**Search for a target bulk modulus among crystals that contain tantalum**

I go through 10 crystals that contain tantalum one by one, calculating the bulk modulus with SevenNet-l3i5 in SevenNet 0.13.0, until one is within 7 GPa of 338 GPa. Table of volume per atom for the candidates, taken from earlier calculations:

```
candidate   structure  volume per atom (Å³)
TiTa2Co9        P-3m1                11.994
Ti2TaNb2N5       C2/m                10.406
ScTaO4           Cmmm                12.203
ZrTaW2Si4          Pm                15.286
Ta3CrO8          Immm                12.058
Ta6AgAu          Pm-3                18.149
TaVN2           P-6m2                 9.988
ScTaPb2S6        C2/m                23.187
Ti4TaAlGa4       C2/m                15.983
ScTaFe2       Heusler                14.565
```

My choice follows earlier results for crystals that contain tantalum, in which a larger volume per atom mostly came with a lower bulk modulus.

I begin with ScTaFe2 and get 174 GPa. Since the value is too low, I pick TaVN2, whose volume per atom is smaller at 9.988 Å³. Result: 334 GPa. It matches 338 GPa within the tolerance, so this is the crystal I wanted.